The biaxial strain in the (110) plane is to be found at which NaNbO3 (P4/mbm) has a minimum direct gap of 1.99 eV, within 0.01 eV. Calculations are done with PBE in GPAW 26.7.0. Runs can be performed at the following settings only: -1, 0, +1 and +2 %.

A first run at +2 % gives 1.76 eV. An extreme setting was used first and produced a result below the target. Only one side of the range is left to search. 0 % gave 1.92 eV. A straight line through the two latest results meets the target at about -0.9 %. The setting -1 % is taken as nearest and gives 1.98 eV. The target is reached within the tolerance, and the search is stopped.

A summary of every run is given below, in the order of execution.

| strain (%) | minimum direct gap (eV) |
|---|---|
| 2 | 1.76 |
| 0 | 1.92 |
| -1 | 1.98 |